Using LDA in CP2K, we look for the biaxial strain in the (0001) plane at which Al6AsP5 (P3m1) has a volume per atom of 20.50 Å³, give or take 0.06 Å³. Calculations are available only at the following settings: -1, 0, +1 and +2 %.

A first run at +2 % yields 20.98 Å³.

The current value is too high. Since stretching a crystal usually gives it more volume, the next setting has to lie on the side that corrects this, which is 0 %. It gives 20.37 Å³.

Since the results at 0 % and +2 % bracket the target, we try +1 %, which lies between them, and get 20.68 Å³.

The target of 20.50 Å³ lies between the results for 0 % and +1 %, which are neighbouring settings, but neither result is within the tolerance. The closer of the two is 0 %, with 20.37 Å³. A straight line between the two results reaches the target at about +0.4 %.

All runs described so far are summarized below, listed in the order they were performed.

```
strain (%)  volume per atom (Å³)
2                          20.98
0                          20.37
1                          20.68
```